**Finding a prescribed band gap within crystals of space group P6_3mc**

Among 8 crystals of space group P6_3mc, we seek one with a band gap of 0.623 eV (within 0.080 eV). Candidates are calculated singly, with WC in Quantum ESPRESSO, until one meets this. The calculations use structures that had previously been relaxed with PBEsol. The mean atomic mass is already known for every candidate and is listed in the table below.

| candidate | mean atomic mass (u) |
|---|---|
| MgS | 28 |
| KCdSb | 91 |
| KBeSb | 57 |
| KMgSb | 62 |
| HgS | 116 |
| ZnS | 49 |
| KZnSb | 75 |
| CdS | 72 |

Since earlier results for crystals of space group P6_3mc show the band gap mostly to be smaller when the mean atomic mass is higher, the candidates are chosen with this in mind. The first candidate is MgS, whose band gap comes out as 3.293 eV. Since the value exceeds the target, the next candidate should have a higher mean atomic mass. This is KCdSb, at 91 u, which yields 0.000 eV. The last two results, taken on a straight line, point to a mean atomic mass of about 79 u. We therefore take KZnSb, whose mean atomic mass of 75 u is nearest, and obtain 0.282 eV. From the last two results, a straight line suggests a mean atomic mass of about 56 u. The remaining candidate closest to this is KBeSb (57 u), giving 0.599 eV. That matches the target, 0.623 eV, and the search ends here.